Calculations with CP2K, using rev-vdW-DF2, are employed to determine the strain along [1-100] under uniaxial stress at which the Fermi velocity of HfVCN (R3m) equals 3.90 ×10⁵ m/s to within 0.01 ×10⁵ m/s. The crystal structures had previously been relaxed with r2SCAN. Calculations are, however, available only at -1.5, -0.75, 0, +0.75 and +1.5 %, so the answer must be drawn from these settings alone.

We begin at 0 %, which gives 3.95 ×10⁵ m/s. The value exceeds the target. Since one run alone does not reveal the direction of change, a further calculation is performed at −1.5 %, yielding 4.00 ×10⁵ m/s. Taking the last two results to lie on a straight line gives an estimate of about +1.50 %, and the run is made at the nearest available setting, +1.5 %. It gives 3.86 ×10⁵ m/s. A linear estimate from the last two points places the target near +0.64 %, so the next run is at +0.75 %, the closest setting available. It gives 3.90 ×10⁵ m/s. The result lies within the tolerance, so no further runs are needed.